### Finding the pressure at which CaSiO3 (cubic perovskite) reaches a set minimum direct gap

Sought is the pressure that brings the minimum direct gap of CaSiO3 (cubic perovskite) to 5.5 eV, to within 0.1 eV, as calculated with N12 in VASP 6.6.1. Only the following settings are available: 0, 3, 6 and 9 GPa.

To begin, 6 GPa is tried, giving 5.9 eV. One run cannot tell which way lowers the value, so the next is at 9 GPa. It gives 6.1 eV. A straight line through the last two runs reaches the target at about 0.0 GPa. The nearest available setting is 0 GPa, which gives 5.5 eV. Since this lies within the tolerance of the target value, no further runs are needed.